Goal: find the biaxial strain in the (0001) plane at which the strain normal to the plane of BiTe (R-3m) reaches −1.032 %, within 0.200 %. We run PBE calculations in VASP. We can run the calculations only at -1, -0.5, +0.5 and +1 %.

Starting point +1 %. Result: −1.529 %. So far the value is too low, and a crystal that is stretched in a plane usually gets thinner across it. This points to −0.5 % as the next setting. It gives 0.816 %. The linear estimate from the last two runs points to +0.68 %. We run at +0.5 %, the closest setting we have, and get −0.755 %. No setting meets the target. The neighbouring settings +0.5 % and +1 % bracket −1.032 %, yet both miss the tolerance. +0.5 % comes closest at −0.755 %, and linear interpolation puts the target near +0.68 %.